The task: find one of 12 crystals of space group C2/m whose mean nearest-neighbour distance is 2.1837 Å, within 0.0100 Å. We calculate candidates one by one with MACE-MPA-0 in MACE.

The table gives the known mean atomic mass of each candidate.

\begin{tabular}{lr}
\hline
candidate & mean atomic mass (u) \\
\hline
Co4NiPdGe2O8 & 42 \\
Hf2TiWC4 & 80 \\
Mn4CdO8 & 35 \\
NiPtRu2 & 114 \\
Sr3Pt2O7 & 64 \\
Li3SbAs2O6 & 32 \\
LaTaGe2O6 & 56 \\
Al2GaAg3O6 & 45 \\
Zr2NbN3 & 53 \\
Ba2LaRuO6 & 61 \\
Ta4Ru2N3 & 108 \\
Zn6HgO7 & 50 \\
\hline
\end{tabular}

The choice follows a trend from earlier results for crystals of space group C2/m: a higher mean atomic mass mostly comes with a larger mean nearest-neighbour distance. Co4NiPdGe2O8 goes first. It gives 1.9659 Å. This is too low. So we pick a crystal with a higher mean atomic mass: Hf2TiWC4, with 80 u. It gives 2.2199 Å. We need a lower value, so we move to a lower mean atomic mass. Ba2LaRuO6 has 61 u and gives 2.1854 Å. This crystal fits the target of 2.1837 Å. We end the search here.